The question is which of 12 films that contain aluminium has a surface energy of 1.60 J/m², within 0.04 J/m². The surface energy is calculated with EAM in LAMMPS, one candidate at a time. Each candidate has a known mean nearest-neighbour distance from previous calculations. The table shows these values.

| candidate | crystal structure | film | mean nearest-neighbour distance (Å) |
|---|---|---|---|
| Al3Co(11-20) | R-3m | 8.4 Å | 2.49 |
| Al3Ag(001) | C2/m | 9.6 Å | 2.81 |
| AlCu5(001) | P2/m | 19.0 Å | 2.55 |
| Al5Ni(100) | Cmmm | 3.9 Å | 2.55 |
| Al5Ni2(100) | C2/m | 4.4 Å | 2.46 |
| Al6Cu(100) | C2/m | 11.2 Å | 2.62 |
| Al2CoNi2(010) | Imm2 | 5.3 Å | 2.45 |
| MgAl2(010) | Cmmm | 12.6 Å | 2.86 |
| Al3Ni2(11-20) | P-3m1 | 6.0 Å | 2.42 |
| Al7Ni(11-20) | P-6m2 | 4.2 Å | 2.69 |
| Al2Cu(100) | I4/mcm | 9.0 Å | 2.50 |
| Al2NiAg(010) | C2/m | 4.3 Å | 2.64 |

Earlier results for films that contain aluminium show a trend. Those with a larger mean nearest-neighbour distance mostly have a lower surface energy. This trend guides the choice of candidates. Candidate one is Al5Ni(100). Its calculated surface energy is 1.13 J/m². The value falls short of the target. The search moves to a smaller mean nearest-neighbour distance. Al3Ni2(11-20) has 2.42 Å and gives 1.60 J/m². This crystal reaches 1.60 J/m² within the tolerance. The search stops here.